To find the strain along [010] under uniaxial stress that gives HfTiO4 (Cm) a transverse strain of 0.27 % within 0.06 %, I ran a series of PET-OMat-S calculations with UPET. Only a fixed set of settings could be run, namely -2, -1, +1 and +2 %.

A first run at +2 % resulted in -0.53 %. It is known that a crystal that is stretched in one direction usually shrinks across it. Because the current value was too low, this pointed to -1 % as the next setting, and the run there gave 0.28 %. I reached the target after two runs: -1 % gives 0.28 %. Between the runs, the value of 0.27 % would be met exactly at roughly -0.96 %.